Here the aim was an effective hole mass of 0.561 mₑ, within 0.040 mₑ, among 16 crystals that contain indium. Each candidate was calculated in turn at the PBE level in the unnamed code. For each candidate, the table below lists the band gap from earlier calculations.

| candidate | structure | band gap (eV) |
|---|---|---|
| AlGa3In2N6 | C2/m | 0.69 |
| Al5In3As2P6 | C2 | 1.60 |
| Sc2Al3InN6 | P3m1 | 1.62 |
| Ga4In4AsP7 | Pm | 0.66 |
| ScAl2In3N6 | P31m | 1.25 |
| ScAl2InN4 | P3m1 | 1.62 |
| ScInO3 | R-3c | 1.92 |
| Sc3GaInN5 | Cm | 1.49 |
| Al3In3SbAs3P2 | P31m | 0.61 |
| Sc4Al3InN8 | C2/m | 1.07 |
| InPO3 | R32 | 1.09 |
| Al2GaIn3As3P3 | P31m | 0.36 |
| Ga3InO6 | R3 | 1.88 |
| ScAlGa2In2N6 | Cm | 1.21 |
| Al3InN4 | P3m1 | 1.35 |
| Y2Sc3AlIn2N8 | Pmm2 | 0.93 |

The choice of the next candidate was based on earlier results for crystals that contain indium, in which a larger band gap mostly accompanies a larger effective hole mass.

The first candidate, InPO3, gives an effective hole mass of 1.180 mₑ. Being too high, the value calls for a smaller band gap. For Al3In3SbAs3P2, with 0.61 eV, the result is 0.141 mₑ. Following the linear estimate of about 0.80 eV for the band gap, the next candidate was AlGa3In2N6 (0.69 eV), which yields 0.599 mₑ. Since its value matches the target of 0.561 mₑ within the tolerance, this crystal is the one that was looked for.